Target: a minimum direct gap of 1.76 eV for WS2 (P6_3/mmc), within 0.01 eV. The setting to vary is the biaxial strain in the (0001) plane. All runs use PBE+D3(BJ) in VASP. Only -0.5, 0, +0.5 and +1 % can be used. Other settings are not available for runs.

The search starts at 0 %. The result is 1.83 eV. That is too high. The direction is not yet known. A second run goes at +1 %. It gives 1.70 eV.

The last two runs suggest, on a straight line, a setting of about +0.54 %. The nearest available one is +0.5 %. At +0.5 %, the value is 1.77 eV. This lies within the tolerance. The search took three runs.